We seek, among 9 films with (11-20) faces that contain silicon, a crystal with a surface energy of 0.87 J/m² to within 0.04 J/m². Each candidate is calculated in turn with PBE, using Quantum ESPRESSO 7.5. For each of the candidates, the mean nearest-neighbour distance has been determined in previous calculations. The values are as follows.

```
candidate,crystal structure,film,mean nearest-neighbour distance (Å)
NbSiC2(11-20),P6_3mc,4.8 Å,1.884
CoNiSi4(11-20),R-3m,7.6 Å,2.321
SiGe2Pb(11-20),R3m,8.5 Å,2.515
Si6SnPb(11-20),R3m,8.2 Å,2.455
HfSiC2(11-20),R3m,5.0 Å,1.934
ZnSiN2(11-20),R3m,6.2 Å,1.759
Si3C(11-20),R3m,6.8 Å,1.987
SiGe2Pb3(11-20),P3m1,6.8 Å,2.708
CrSi(11-20),P6_3/mmc,4.2 Å,2.336
```

Earlier results for films with (11-20) faces that contain silicon show that those with a larger mean nearest-neighbour distance mostly have a lower surface energy. This guides the choice among the candidates.

The search starts with SiGe2Pb3(11-20), and the result is 0.41 J/m². To raise the result, a crystal with a smaller mean nearest-neighbour distance is chosen, namely CrSi(11-20) at 2.336 Å, and it yields 0.88 J/m². With this value inside the tolerance, the crystal in question has been found.